CsYO2 (P6_3/mmc): adjusting pressure to reach a wanted mean nearest-neighbour distance

At what pressure does the mean nearest-neighbour distance of CsYO2 (P6_3/mmc) come to 2.498 Å, within 0.002 Å? Calculations with SevenNet-l3i5 in SevenNet will settle this. It is worth stating the constraint explicitly: the only settings available for runs are 0, 1.5, 3, 4.5 and 6 GPa.

Starting at 1.5 GPa, we find 2.523 Å.

The value so far is too high. Since pressure usually brings the atoms closer together, the next setting should lie on the side this indicates, and so we take 4.5 GPa, which gives 2.498 Å.

This result is within the tolerance, so the search is finished.